**Setting the film height of LaCeTe6 (single layer) by adjusting the biaxial strain in its plane**

The film height of LaCeTe6 (single layer) depends on the biaxial strain in its plane, and the task is to find the setting at which it equals 9.23 Å within 0.01 Å. All calculations use PBEsol in the unnamed plane-wave code. Only the settings -1, -0.5, 0, +0.5 and +1 % are available for the runs.

Starting at +0.5 %, the calculation returns 9.14 Å. Because the result is too low and a single run cannot reveal the direction to take, a further calculation follows at +1 %. It gives 9.11 Å.

The last two runs define a straight line that crosses the target at about -1.00 %. Of the available settings, -1 % is closest, and it yields 9.23 Å. With this result the target of 9.23 Å is met within the tolerance, and the search ends.